Mean nearest-neighbour distance of SiGe9 (R3m) as a function of biaxial strain in the (10-10) plane

We want the biaxial strain in the (10-10) plane that brings the mean nearest-neighbour distance of SiGe9 (R3m) to 2.4902 Å. A deviation of up to 0.0020 Å is accepted. The runs use PBE, in VASP. The available settings are -1.5, 0, +1.5 and +3 %. No others can be run.

To begin, we take 0 %. This yields 2.4690 Å.

The result so far is too low. Physics gives a guide here: stretching a crystal usually moves its atoms apart. Following it, we choose +3 % and obtain 2.4896 Å.

That is close enough to 2.4902 Å. The search stops after two runs.